We want to know at which biaxial strain in the (001) plane the volume per atom of BaTiO3 (cubic perovskite) comes to 11.94 Å³, allowing 0.04 Å³ either way. PBEsol calculations in VASP will tell us. The available runs cover -4.5, -3, -1.5 and 0 %, and no other settings.

Our first run is at -1.5 %. The result is 12.41 Å³. So far the value is too high. Since stretching a crystal usually gives it more volume, the next run uses -3 %, which gives 12.18 Å³. A straight line through the last two runs reaches the target at about -4.6 %. The nearest available setting is -4.5 %, which gives 11.95 Å³. That meets the target of 11.94 Å³ within the tolerance, and the search ends.